For NaYF4 (R-3m), we look for the pressure that gives a lattice parameter a of 3.81 Å, accepting a deviation of 0.01 Å. The runs are done with VASP at the LDA level. Keep in mind that calculations are possible at 0, 2.5, 5 and 7.5 GPa and at no other settings.

The first run, at 0 GPa, gives 3.83 Å. Known from physics: pressure usually shortens the lattice parameters. With the current value too high, the search moves to 2.5 GPa and obtains 3.81 Å. The result is within the tolerance, which completes the search. In total we made two runs.